Searching crystals of space group I4/mmm for a wanted minimum optical phonon frequency

We search 9 crystals of space group I4/mmm for a minimum optical phonon frequency of 65.3 cm⁻¹, within 6.0 cm⁻¹, and calculate the minimum optical phonon frequency for one candidate at a time with PBEsol in VASP 6.6.1. The following table shows the bulk modulus of the candidates, which earlier calculations provide.

| candidate | bulk modulus (GPa) |
|---|---|
| MoSi2 | 219.88 |
| HfTi2C3 | 256.55 |
| MgAu2 | 114.61 |
| Cs5Sr2Sb3 | 15.54 |
| Ag3BrCl2 | 54.89 |
| Sr2TiO4 | 138.00 |
| ThNi2Si2 | 164.17 |
| Mg4ZnO5 | 166.09 |
| Cu2CN2 | 117.96 |

Earlier results for crystals of space group I4/mmm show that those with a higher bulk modulus mostly have a higher minimum optical phonon frequency. I use this to guide the choice.

We start with HfTi2C3, whose minimum optical phonon frequency comes out at 179.8 cm⁻¹. Since the last value is too high, the next candidate is Sr2TiO4, with a lower bulk modulus of 138.00 GPa. We obtain 114.1 cm⁻¹. Drawing a straight line through the last two points, we find the target at a bulk modulus of roughly 49.94 GPa. We choose Ag3BrCl2, whose bulk modulus of 54.89 GPa lies closest, and obtain 25.4 cm⁻¹. A linear estimate from the last two results points to a bulk modulus of about 92.28 GPa. MgAu2 comes closest among those left, with 114.61 GPa, and gives 87.6 cm⁻¹. For the target of 65.3 cm⁻¹, the rule and the results so far narrow the bulk modulus to the range between 54.89 GPa and 114.61 GPa. None of the remaining candidates lies in that range, so the search finds no crystal. MgAu2's value of 87.6 cm⁻¹ is the closest I obtain.